# Finding a chosen surface energy among films with (010) faces that contain tungsten

The target is a surface energy of 3.502 J/m², within 0.090 J/m². There are 12 films with (010) faces that contain tungsten to choose from. Candidates are calculated one by one, using PET-MAD-S 1.6 in UPET. The mean nearest-neighbour distance of every candidate is known from earlier calculations. Here they are.

| candidate | crystal structure | film | mean nearest-neighbour distance (Å) |
|---|---|---|---|
| HfTiW2O8(010) | Cmmm | 3.4 Å | 1.9328 |
| TiGa6W(010) | C2/m | 7.6 Å | 2.5993 |
| NbWO4(010) | Cmmm | 7.0 Å | 1.9565 |
| TiW5(010) | Cmmm | 20.2 Å | 2.7056 |
| W2SiGe3(010) | Amm2 | 9.4 Å | 2.5770 |
| W3Mo2(010) | Fmmm | 4.5 Å | 2.5948 |
| W2MoSi5Ge(010) | Fmm2 | 13.6 Å | 2.5395 |
| WMoSi2Ge2(010) | Amm2 | 9.2 Å | 2.5487 |
| WMo3N2(010) | Imm2 | 4.2 Å | 2.0772 |
| IrWO4(010) | Cmmm | 10.1 Å | 1.9544 |
| SrW2O6(010) | C2/m | 8.8 Å | 1.9133 |
| TaWC2(010) | C2/m | 7.8 Å | 2.1055 |

Among films with (010) faces that contain tungsten, a larger mean nearest-neighbour distance mostly goes with a higher surface energy. Earlier results show this. We use it to pick the next candidate. The first candidate is W2MoSi5Ge(010). Its surface energy comes out at 2.301 J/m². The value is too low. The next crystal, TiW5(010), has a larger mean nearest-neighbour distance: 2.7056 Å. It gives 3.490 J/m². This is the crystal we were looking for.